How the pressure was adjusted to set the change in volume per atom of NbCrN2 (R-3m)

Our goal was a change in volume per atom of −4.189 %, within 0.300 %, for NbCrN2 (R-3m). The question was which pressure gave this, and we found out by calculation with SevenNet-l3i5 in SevenNet 0.13.0. We could only run calculations at 5, 10, 15 and 20 GPa, so we limited the search to these settings.

The first run, at 10 GPa, gave −3.539 %.
The value was above the target, but a single run did not show the direction to move in. We tried 5 GPa next and got −1.964 %.
The last step went the wrong way, so we moved to the other side, to 20 GPa. It gave −6.146 %.
The last two runs defined a straight line, which met the target at about 13.0 GPa. We chose 15 GPa as the nearest setting, and it gave −4.910 %.
We had run out of settings to try. The two neighbouring settings 10 GPa and 15 GPa bracketed the target of −4.189 %, yet both missed the tolerance. Of the two, 10 GPa came closer, giving −3.539 %. A linear estimate between them put the target at roughly 12.4 GPa.